**Tuning the pressure to reach a chosen lattice parameter b for SnPbSeS (Amm2)**

For SnPbSeS (Amm2), the question was which pressure would bring the lattice parameter b to 4.251 Å, within 0.008 Å. Runs with PET-OMat-S in UPET were made to settle it. Calculations were limited to the settings 0, 2, 4 and 6 GPa.

The search started with a run at 2 GPa, which gave 4.181 Å. At this stage the value was too low. It is known that pressure usually shortens the lattice parameters. The search therefore continued with 0 GPa, and the result was 4.246 Å. With the result inside the tolerance around the target of 4.251 Å, the search finished after two runs.